Finding the biaxial strain in the (0001) plane that gives Sn3Pb4Se2S5 (R3m) a chosen mean nearest-neighbour distance

The question here is at which biaxial strain in the (0001) plane the mean nearest-neighbour distance of Sn3Pb4Se2S5 (R3m) reaches 2.9499 Å, within 0.0010 Å. I answered it with PET-MAD-S 1.6 calculations in UPET 0.3.1. The calculations can only be done at -3, -2, -1 and 0 %.

The first run, at 0 %, gives 2.9666 Å. So far the result is too high. Since stretching a crystal usually moves its atoms apart, the next setting should be -1 %. The run with -1 % gives 2.9580 Å. The last two runs define a straight line. This line reaches the target at roughly -1.9 %. The run at the nearest setting, -2 %, gives 2.9496 Å. The result matches 2.9499 Å within the tolerance. So the search stops after three runs.